This search identifies, among 11 crystals that contain cadmium, a crystal whose band gap equals 3.57 eV within 0.06 eV, calculating one candidate at a time (r2SCAN, VASP).

Previously calculated formation energies of the candidates are given below.

\begin{tabular}{lrr}
\hline
candidate & structure & formation energy (eV/atom) \\
\hline
Cd4Pb2Se3S3 & P3m1 & -0.639 \\
Cd3SiO & Imma & -0.169 \\
CdS & rock salt & -0.714 \\
Sr2CdWO6 & I4/m & -2.634 \\
ZnCd2Se2S & I-4m2 & -0.787 \\
MgZnCd2Se4 & Cm & -0.938 \\
Zn3CdO4 & R-3m & -1.452 \\
Li2CdGeTe4 & I-42m & -0.617 \\
Cd6Sb3As & R-3m & 0.045 \\
Li2CdSi & P-6m2 & 0.310 \\
Cd2AgCCl & Imma & 0.184 \\
\hline
\end{tabular}

Among crystals that contain cadmium, a higher formation energy has mostly gone with a smaller band gap in earlier results, and this guides the search.

We start with Cd2AgCCl, whose band gap comes out as 1.38 eV. The value is too low. Zn3CdO4, with a lower formation energy (-1.452 eV/atom), gives 0.87 eV. The result of Zn3CdO4 moved away from the target, against the rule of thumb, so the formation energy is not all that counts. The search continues. To raise the result, the next candidate has a lower formation energy: Sr2CdWO6 at -2.634 eV/atom, yielding 3.57 eV. This crystal is the one sought, and the search ends.